Calculations with PBE+D3(BJ) in VASP are used to identify the biaxial strain in the (0001) plane that brings the density of W3MoS8 (R3m) to 7.22 g/cm³, within 0.01 g/cm³. Only the settings -2.25, -1.5, -0.75 and 0 % are accessible to calculation.

The search begins at −0.75 %, where the result is 7.30 g/cm³.
The result so far is too high. The relation that stretching a crystal usually lowers its density determines the side on which the search continues, and the calculation at 0 % yields 7.22 g/cm³.
With this result the target of 7.22 g/cm³ is met within the tolerance, and the search is complete.